## Finding the biaxial strain in the (0001) plane that gives Li3SbS3 (R-3) a chosen band gap

For Li3SbS3 (R-3), we look for the biaxial strain in the (0001) plane at which the band gap equals 2.06 eV within 0.01 eV. Each run uses PBEsol in FLEUR MaX-R8.1. Before these calculations, we relax the crystal structures with r2SCAN. We can run the calculation only at -2, -1, 0, +1 and +2 %.

At 0 %, the starting point, the calculation yields 1.95 eV.

This value is too low, and one run does not tell us which way to go, so we add a second run at -2 %. It gives 1.83 eV.

A linear estimate from the last two runs places the target near +1.8 %. We run at +2 %, the closest available setting, and obtain 2.05 eV.

With this value inside the tolerance, the search stops. It takes three runs in all.